# Which biaxial strain in the (100) plane sets the mean nearest-neighbour distance of CdCu2SiTe4 (I-42m) to a given value

For CdCu2SiTe4 (I-42m), I searched for the biaxial strain in the (100) plane that gives a mean nearest-neighbour distance of 2.5724 Å within 0.0020 Å, using r2SCAN in VASP. The setting can only take the values -4.5, -3, -1.5 and 0 %.

I began at 0 % and got 2.5958 Å. The last value is too high, and stretching a crystal usually moves its atoms apart. The next setting is therefore -3 %, with a result of 2.5761 Å. Not far enough yet, so further along at -4.5 %. Result: 2.5669 Å. Result: no match. The neighbouring settings -4.5 % and -3 % straddle 2.5724 Å, and neither is within the tolerance. -3 % is nearest, at 2.5761 Å, and a linear estimate between them places the target at about -3.6 %.